Calculations with MACE-MPA-0 in MACE 0.3.16 are used to find the share of Cu replaced by Ni at which the lattice parameter a of Cu3Sn (Pmmn) equals 4.396 Å within 0.006 Å. The choice is limited to 0, 16.7, 50 and 100 %, since calculations are possible at these settings and at no others.

A first run at 16.7 % yields 4.382 Å. That lies below the target. To find the direction, a second run is made at 100 %, and it gives 4.275 Å.

By a straight line through the last two runs, the target lies at about 6 %. Taking the nearest setting, 0 %, the result is 4.399 Å. This is within the tolerance. The search is complete after three runs.